For CsPbCl3 (cubic perovskite), the pressure that gives a density of 4.90 g/cm³, within 0.07 g/cm³, is sought with r2SCAN calculations in the unnamed plane-wave code. Only the settings -2, -1, 0, 0.3, 0.7, 1.5, 3, 5, 7.5 and 10 GPa are available for runs.

The search starts at 0 GPa and gets 4.06 g/cm³. Because pressure raises the density, a value that is too low points to 3 GPa. That setting gives 4.47 g/cm³. The last two runs, joined by a straight line, point to about 6.15 GPa. 5 GPa is the closest available and gives 4.69 g/cm³. On a straight line through the last two points, the target lies at about 6.91 GPa. A run at the nearest setting, 7.5 GPa, gives 4.92 g/cm³. The result lies within tolerance, and the search is complete after four runs.